At which share of Al replaced by Ga does the band gap of AlAgS2 (P3m1) come to 1.837 eV, within 0.050 eV? This is determined below with HSE06 in the unnamed plane-wave code. The settings considered here are restricted to 0, 33.3, 66.7 and 100 %.

At 33.3 %, a value of 2.451 eV is obtained.

Since the value is too high and the direction of change is not yet known, a second calculation is carried out at 66.7 %, yielding 2.065 eV.

A straight line through the last two runs reaches the target at about 86 %. The nearest available setting, 100 %, gives 1.834 eV.

The result is therefore sufficiently close to the target of 1.837 eV, and no further runs were needed.